Identification of a crystal with a specified density among crystals of four elements

This record covers a search among 9 crystals of four elements for a density of 5.79 g/cm³ within 0.20 g/cm³. The density of each candidate was calculated individually, using SevenNet-l3i5 in SevenNet.

The table below gives the known mean atomic mass for every candidate.

| candidate | structure | mean atomic mass (u) |
|---|---|---|
| Hf2TiTaO8 | Pmm2 | 59.48 |
| Ca2TiSnO6 | Pmm2 | 34.27 |
| Sr2TiRuO6 | P4/mbm | 42.02 |
| La2YAg3O6 | C2/m | 65.53 |
| La2AlFeO6 | P4/mmm | 45.66 |
| In2Pt10CS | Pmmm | 158.89 |
| SiGeSn2O8 | Pmmm | 38.84 |
| Al5InWO12 | P1 | 32.92 |
| Ca2Sc2As2C | P-6m2 | 47.42 |

Earlier results for crystals of four elements showed that those with a higher mean atomic mass mostly had a higher density. This trend was used to choose the next candidate. A first calculation for Ca2TiSnO6 returned 4.37 g/cm³. To bring the value up, a higher mean atomic mass was needed. Ca2Sc2As2C, at 47.42 u, was calculated and returned 3.42 g/cm³. For Ca2Sc2As2C, the value went the wrong way despite the mean atomic mass. Other factors evidently played a part, and the search went on. With the result too low, the search moved to a higher mean atomic mass: La2YAg3O6 (65.53 u), which gave 5.76 g/cm³. This crystal fulfilled the target, 5.79 g/cm³, and the search ended after three runs.